### AlB2PN2 (P3m1) and biaxial strain in the (0001) plane: a step-by-step search for a wanted mean nearest-neighbour distance

In this example we want to find the biaxial strain in the (0001) plane at which the mean nearest-neighbour distance of AlB2PN2 (P3m1) comes to 1.655 Å, within 0.001 Å. We answer this with calculations using LAK in VASP. Only -3, -2, -1 and 0 % are available as settings for the runs, and any answer must be chosen from among them.

We begin with a first run at 0 %, which gives 1.661 Å.

Because the current value is too high, we need to push it the other way. Here a basic physical fact helps: stretching a crystal usually moves its atoms apart. Following it, we choose −1 % and obtain 1.658 Å.

If we draw a straight line through the two most recent results, it meets the target near −2.0 %. We therefore run at −2 %, the closest available setting, and get 1.655 Å.

This is close enough to 1.655 Å to count as a match, so no further runs are needed. In total we made three runs.